LDA calculations in PySCF, one candidate at a time, are used to find which of 10 crystals of two elements has an effective electron mass of 0.413 mₑ to within 0.020 mₑ. All geometries come from a prior relaxation with PBEsol.

The table lists the band gap of each candidate, taken from earlier calculations.

| candidate | band gap (eV) |
|---|---|
| Si3C5 (P-43m) | 1.380 |
| BaCl2 (Pnma) | 5.117 |
| ZnO (rock salt) | 0.805 |
| SiC7 (P-43m) | 2.755 |
| BN (zinc blende) | 4.444 |
| Si3Ge5 (P-43m) | 0.345 |
| GaN (wurtzite) | 1.894 |
| Rb2Te (antifluorite) | 1.707 |
| Cs2Se3 (Cmc2_1) | 0.574 |
| BaI2 (Pnma) | 3.453 |

In earlier results for crystals of two elements, band gap and effective electron mass mostly rise together: a larger band gap goes with a larger effective electron mass. The next candidate is chosen on that basis.

1. Run 1, BaI2: 0.629 mₑ.
2. To bring the value down, GaN is chosen for its smaller band gap (1.894 eV). Result: 0.172 mₑ.
3. A linear estimate puts the target at a band gap of about 2.716 eV. SiC7 comes nearest with 2.755 eV and yields 0.419 mₑ.

This crystal is the one that was looked for, and the search ends.